Using r2SCAN in VASP, the electron affinity is calculated for candidates from 13 films with (100) faces that contain sulfur in turn until one lies within 0.1 eV of 4.3 eV.

The band gap of each candidate is known from earlier calculations and is listed below.

\begin{tabular}{lrrr}
\hline
candidate & crystal structure & film & band gap (eV) \\
\hline
ZrHfS4(100) & I-4m2 & 5.1 Å & 1.626 \\
Cd5Se2S3(100) & I-4m2 & 6.3 Å & 1.932 \\
ZrSO(100) & P4/nmm & 5.4 Å & 1.977 \\
Zn2CdS3(100) & Cmc2\_1 & 17.8 Å & 2.564 \\
Cd3TeSeS(100) & Imm2 & 6.5 Å & 1.618 \\
Pb4Te3S(100) & C2/m & 14.5 Å & 1.262 \\
LaHS(100) & P4/nmm & 12.2 Å & 1.137 \\
CdPb2S3(100) & Immm & 4.0 Å & 2.229 \\
PbSbS2Br(100) & C2/m & 6.8 Å & 0.567 \\
Zn3TeSeS(100) & Imm2 & 4.0 Å & 2.365 \\
Ag2S(100) & P4\_32\_12 & 4.5 Å & 0.787 \\
CsCSN(100) & Pnma & 4.1 Å & 4.948 \\
BaTeS2(100) & P-42\_1m & 10.8 Å & 1.329 \\
\hline
\end{tabular}

The candidates are films with (100) faces that contain sulfur. For such films with (100) faces that contain sulfur, earlier results link a larger band gap with a smaller electron affinity in most cases. The choice relies on this link.

Starting with Zn2CdS3(100), the result is 3.9 eV. To bring the value up, CdPb2S3(100) is calculated next, with a smaller band gap of 2.229 eV. It yields 2.8 eV. The rule of thumb fails for CdPb2S3(100), whose result lies further from the target. The band gap is thus not decisive on its own, and further candidates are calculated. Since the value is below the target, a crystal with a smaller band gap is chosen next. This is Ag2S(100) (0.787 eV), which gives 4.3 eV. This is within the tolerance. The search ends after three runs with this crystal.